My aim is a crystal among 9 crystals with the rock-salt structure with a minimum direct gap of 2.60 eV, give or take 0.10 eV. I run rev-vdW-DF2 calculations in CP2K for one candidate after another. Before choosing, I collected the mean nearest-neighbour distance of each candidate from earlier calculations, as shown in the following table.

| candidate | mean nearest-neighbour distance (Å) |
|---|---|
| CsF | 3.0233 |
| RbH | 2.9880 |
| CaTe | 3.1792 |
| AlN | 2.0330 |
| NaBr | 2.9740 |
| CaSe | 2.9588 |
| RbF | 2.8341 |
| NaF | 2.3235 |
| LiCl | 2.5592 |

I used a trend from earlier results for crystals with the rock-salt structure. Those with a larger mean nearest-neighbour distance mostly have a smaller minimum direct gap.

1. First I calculated RbH, and the minimum direct gap is 2.85 eV.
2. Since the result is too high, I moved to CsF, whose mean nearest-neighbour distance is larger at 3.0233 Å. The result is 5.56 eV.
3. For CsF the value moved the wrong way, contrary to what the rule of thumb suggests. So the mean nearest-neighbour distance does not decide everything, and I carry on. Since the result is too high, I moved to CaTe, whose mean nearest-neighbour distance is larger at 3.1792 Å. The result is 2.57 eV.

This is the crystal I was looking for, so the search ends after three runs.